The target is a change in volume per atom of 1.7 %, within 0.2 %, among 13 point defects in crystals that contain nitrogen. Each candidate is calculated separately with r2SCAN+SOC in the unnamed plane-wave code. The table lists the distance to the site's neighbours of each candidate from earlier calculations.

<table>
<tr><th>candidate</th><th>crystal structure</th><th>defect</th><th>mean distance to neighbours (Å)</th></tr>
<tr><td>MoN</td><td>P6_3mc</td><td>La-doped, cell of 32 atoms</td><td>2.40</td></tr>
<tr><td>Ta3N5</td><td>Cmcm</td><td>16.7% Sn</td><td>2.17</td></tr>
<tr><td>TiN</td><td>rock salt</td><td>La-doped, cell of 54 atoms</td><td>2.34</td></tr>
<tr><td>InN</td><td>wurtzite</td><td>Hf-doped, cell of 36 atoms</td><td>2.07</td></tr>
<tr><td>Ta4NbN5</td><td>P-6m2</td><td>Zr-doped, cell of 40 atoms</td><td>2.28</td></tr>
<tr><td>Ti2N</td><td>rutile</td><td>6.25% Hf</td><td>2.16</td></tr>
<tr><td>Y8C3N</td><td>R-3m</td><td>12.5% Hf</td><td>2.20</td></tr>
<tr><td>Sc3InN</td><td>Pm-3m</td><td>O-doped, cell of 40 atoms</td><td>2.25</td></tr>
<tr><td>Sc3InN2</td><td>P6_3/mmc</td><td>C-doped, cell of 36 atoms</td><td>2.26</td></tr>
<tr><td>TaN</td><td>WC type</td><td>C-doped, cell of 36 atoms</td><td>2.22</td></tr>
<tr><td>HfWN2</td><td>P-6m2</td><td>25% Zr</td><td>2.36</td></tr>
<tr><td>ZrN</td><td>rock salt</td><td>Hf-doped, cell of 32 atoms</td><td>2.25</td></tr>
<tr><td>Nb4N5</td><td>I4/m</td><td>20% P</td><td>2.41</td></tr>
</table>

Among point defects in crystals that contain nitrogen, a larger distance to the site's neighbours mostly goes with a larger change in volume per atom, according to earlier results. The search uses this.

1. Calculated first, Ta3N5 with 16.7% Sn gives 2.2 %.
2. This is above the target. A candidate with a smaller distance to the site's neighbours should help, and Ti2N with 6.25% Hf has one, at 2.16 Å. Its result is 1.6 %.

This is the crystal that was looked for, and the search ends.